This report covers a search among 11 elemental crystals for a longitudinal speed of sound of 17.0 km/s within 0.5 km/s. Each candidate is calculated separately with MACE-MPA-0 in MACE 0.3.16. Earlier calculations give the following values of volume per atom for the candidates.

| candidate | structure | volume per atom (Å³) |
|---|---|---|
| Pt | fcc | 15.720 |
| Ge | diamond | 23.384 |
| Ca | fcc | 42.621 |
| Si | I4_1/amd | 15.177 |
| Sn | diamond | 35.798 |
| Cr | bcc | 11.760 |
| Mg | fcc | 22.907 |
| Tc | fcc | 14.690 |
| C | Ia-3 | 5.487 |
| Ru | fcc | 14.035 |
| C | P4_32_12 | 5.482 |

Among elemental crystals, a larger volume per atom has mostly gone with a lower longitudinal speed of sound in earlier results, and the search uses this to choose the next candidate.

Pt is calculated first and gives 3.9 km/s. Below target. The next candidate, C (P4_32_12), has a smaller volume per atom of 5.482 Å³ and returns 16.9 km/s. The value agrees with 17.0 km/s within tolerance, which identifies this crystal as the one being searched for.